### The volume per atom of crystals that contain silicon and the search for a target value

Among 11 crystals that contain silicon, one with a volume per atom of 11.6 Å³, within 0.2 Å³, is sought. Candidates are calculated one at a time with PET-MAD-S 1.6 in UPET. The table gives the mean atomic mass, already known, for every candidate.

| candidate | structure | mean atomic mass (u) |
|---|---|---|
| Si4GeSnC2 | P3m1 | 41 |
| ZrTaSi2 | R-3m | 82 |
| ZrSi | Pnma | 60 |
| HfTiSiGe | Pm | 82 |
| SiGe4SnN8 | I-4 | 39 |
| TiPtIr2Si4 | Pm | 92 |
| Be2SiSnAs4 | I-4 | 58 |
| TiSi2O6 | C2/c | 22 |
| TiSi2 | I4/mmm | 35 |
| Pd3PtSiGe3 | Pm | 95 |
| Sc2TiSiO7 | Cm | 25 |

For crystals that contain silicon, earlier results show that the volume per atom is mostly larger when the mean atomic mass is higher, so the next candidate is chosen with that in mind.

The first candidate is ZrSi, and its volume per atom comes out as 17.7 Å³. The result is too high. Next is TiSi2O6, whose mean atomic mass is lower at 22 u, and it gives 11.7 Å³. Its result matches the target of 11.6 Å³ within the tolerance, and the search stops after two runs.